At what biaxial strain in the (11-20) plane does the density of TiTaAl10 (R-3) reach 4.377 g/cm³, to within 0.004 g/cm³? In this example we answer that question with PBEsol calculations in SIESTA 5.4.2. Each calculation has to use one of the settings listed here: -1.5, -1, -0.5 and 0 %.

Our first calculation is at -0.5 %. The result is 4.348 g/cm³. At the moment the value is too low. It helps to recall that stretching a crystal usually lowers its density. Following this, we choose -1.5 %, and the result is 4.407 g/cm³.

If we draw a straight line through the last two results, it meets the target at roughly -0.99 %. We therefore run at -1 %, the closest available setting, and get 4.377 g/cm³. The result is close enough to the target value of 4.377 g/cm³, so no further runs are needed.

For reference, here are all of the runs from this example, in the order we made them.

```
strain (%)  density (g/cm³)
-0.5                  4.348
-1.5                  4.407
-1                    4.377
```